The question is which of 8 crystals of space group Pm-3m has a maximum atomic spin moment within 0.1 μB of 3.0 μB. PBE calculations in Quantum ESPRESSO 7.5 are done for one candidate at a time.

The following table gives the mean nearest-neighbour distance of every candidate. These values come from earlier calculations.

```
candidate  mean nearest-neighbour distance (Å)
Mn3GaP                                    2.38
GaFe3N                                    2.05
Mn3AgN                                    2.17
ZnCo3N                                    2.03
Fe3HgC                                    2.13
AlFe3B                                    2.07
Cu3RhN                                    2.09
MgCo3C                                    2.04
```

For crystals of space group Pm-3m, earlier results indicate that the maximum atomic spin moment is mostly larger when the mean nearest-neighbour distance is larger. This rule guided the next choice. Starting with Fe3HgC, the calculated maximum atomic spin moment is 2.1 μB. The value is below the target, and Mn3AgN, with a larger mean nearest-neighbour distance of 2.17 Å, is tried next. It gives 3.0 μB. The search ends here, as this crystal fits the target. In total, two runs were made.